This part asks at which biaxial strain in the (001) plane the net spin moment per atom of VWSe2N2 (P4/mmm) comes to 0.157 μB, with a tolerance of 0.006 μB. To answer this, calculations were run with PBE in GPAW. The crystal structures used here had been relaxed beforehand with a different method, PBE+D3(BJ). Calculations can only be carried out at the following settings: -3, -1.5, 0, +1.5 and +3 %.

Starting at 0 %, the calculated value is 0.187 μB. This is higher than the target. To see which direction helps, a second run is made at -1.5 %, with a result of 0.156 μB. This meets the target of 0.157 μB within the tolerance, and the search ends.